Task: find the biaxial strain in the (0001) plane at which the minimum direct gap of GaSe (P6_3/mmc) reaches 0.58 eV, within 0.03 eV. Calculations use PBEsol in FLEUR MaX-R8.1. The crystal structures were relaxed beforehand with PBE+D3(BJ). Results can be obtained only for 0, +0.8, +1.6 and +2.4 %.

At 0 %, the first calculation gives 0.76 eV. Run one was made at an extreme setting and came out too high. That leaves settings on one side only. +1.6 % is next, with a result of 0.40 eV. A linear estimate puts the target near +0.80 %. The run at +0.8 %, the nearest available, gives 0.58 eV. The result is close enough to 0.58 eV. The search ends here, after three runs.